The question is which of 13 crystals of four elements has a basal-plane lattice thermal conductivity at 300 K of 33.93 W/(m K), within 1.00 W/(m K). The basal-plane lattice thermal conductivity at 300 K is calculated for one candidate at a time with PBEsol in VASP. For each candidate, the table below gives the transverse speed of sound obtained in previous calculations.

\begin{tabular}{lrr}
\hline
candidate & structure & transverse speed of sound (km/s) \\
\hline
BaCaLi2Bi2 & P-3m1 & 2.1 \\
MgCdC2O6 & R-3 & 3.5 \\
YScAl2N4 & R3m & 5.3 \\
LiGeBSe4 & I-4 & 2.0 \\
ZnAgPS4 & I-4 & 2.2 \\
AlGaB2N4 & R3m & 5.6 \\
Al2GaIn2Sb5 & R3m & 2.2 \\
AlGa2AsP2 & I-4m2 & 3.4 \\
Mg2GaIn3O8 & R-3m & 3.3 \\
AlGaSbAs & R3m & 2.6 \\
Mg2ZnCdO4 & R-3m & 3.6 \\
AlGa2As2P & P3m1 & 3.2 \\
Cd5TeSeS3 & R3m & 1.7 \\
\hline
\end{tabular}

The selection relies on a trend found earlier for crystals of four elements: a higher transverse speed of sound mostly accompanies a higher basal-plane lattice thermal conductivity at 300 K. For MgCdC2O6, the first candidate, the calculation gives 6.11 W/(m K). Too low a result calls for a higher transverse speed of sound. The candidate AlGaB2N4, at 5.6 km/s, gives 34.59 W/(m K). The crystal thus meets the target of 33.93 W/(m K), and no further candidate is examined.